Below, the pressure is varied for InSe (R3m) until its lattice parameter a lies within 0.0070 Å of 3.8752 Å. The calculations were done in VASP with r2SCAN+D3(BJ). Keep in mind that runs exist for 0, 2, 4 and 6 GPa only.

At 2 GPa, the first run gives 3.9691 Å. We know that pressure usually shortens the lattice parameters. With the value too high, the next run uses 6 GPa and gives 3.8779 Å. That is close enough to the target of 3.8752 Å, and the search ends after two runs.